This search concerns ZrTiO4 (Cm): which strain along [010] under uniaxial stress gives a band gap of 3.204 eV, within 0.005 eV? Each run is an LDA calculation in SIESTA 5.4.2. Only the settings -1.6, -0.8, 0, +0.8 and +1.6 % are available, so the search is limited to these values.

The first run, at 0 %, gives 3.154 eV. Since the value is too low and one run cannot tell the direction, we also run at -1.6 %. The result is 3.205 eV. That result is close enough to the target of 3.204 eV, and we stop after two runs. Interpolation between the runs puts the exact value of 3.204 eV at roughly -1.569 %.